The task is to find the biaxial strain in the (001) plane that puts the density of ThNi2Ge2 (I4/mmm) at 10.082 g/cm³, with a tolerance of 0.010 g/cm³. We calculate with PBEsol, using the unnamed plane-wave code. The available settings are -0.75, 0, +0.75 and +1.5 %. There are no runs at any other setting.

First run, at +0.75 %: 9.938 g/cm³. The value so far is too low. Since stretching a crystal usually lowers its density, the next setting to try is 0 %, on the side that this points to. It gives 10.014 g/cm³.

Draw a straight line through the last two points: it hits the target near −0.67 %. We take −0.75 %, the closest setting, and get 10.083 g/cm³. That meets the target of 10.082 g/cm³ within the tolerance, which ends the search.

The table lists every run described above, in the order in which they were made.

| strain (%) | density (g/cm³) |
|---|---|
| 0.75 | 9.938 |
| 0 | 10.014 |
| −0.75 | 10.083 |